The search concerned 10 crystals that contain phosphorus. A band gap of 0.37 eV, with a tolerance of 0.04 eV, was to be found, and the candidates were calculated one at a time at the PBE+D3(BJ) level with GPAW. The geometries used were obtained from a preceding relaxation with PBEsol. The following table lists the candidates together with their known mean atomic mass.

```json
[
  {"candidate": "In4AsP3 (P-43m)", "mean atomic mass (u)": 78.4},
  {"candidate": "Ga2InBi2P (P3m1)", "mean atomic mass (u)": 117.2},
  {"candidate": "GaInSbP (Pmm2)", "mean atomic mass (u)": 84.3},
  {"candidate": "GaSb2P3 (Imm2)", "mean atomic mass (u)": 67.7},
  {"candidate": "Al4GaInP6 (P3m1)", "mean atomic mass (u)": 39.9},
  {"candidate": "Na6AsPSe4S4 (P1)", "mean atomic mass (u)": 43.0},
  {"candidate": "Ga2SbP (R3m)", "mean atomic mass (u)": 73.0},
  {"candidate": "Ga6In6SbAs2P9 (Pm)", "mean atomic mass (u)": 69.1},
  {"candidate": "AlGaIn6P8 (Pm)", "mean atomic mass (u)": 64.6},
  {"candidate": "BiP6 (C2/m)", "mean atomic mass (u)": 56.4}
]
```

The selection is guided by earlier results for crystals that contain phosphorus, in which a higher mean atomic mass mostly went with a smaller band gap. The calculations began with Ga2InBi2P, whose band gap came out as 0.00 eV. A result below the target was obtained, so GaInSbP was selected, having a lower mean atomic mass of 84.3 u. The calculation gave 0.00 eV. Since the last result was too low, a candidate with a lower mean atomic mass was taken. For AlGaIn6P8 (64.6 u), 0.84 eV was obtained. A linear estimate from the last two results placed the target at a mean atomic mass of about 75.6 u. The nearest candidate left was Ga2SbP (73.0 u), which gave 0.00 eV. A linear estimate from the last two results indicated a mean atomic mass of about 69.3 u. The nearest remaining candidate, Ga6In6SbAs2P9 (69.1 u), yielded 0.39 eV. This crystal is therefore the one that was sought, and the search is ended.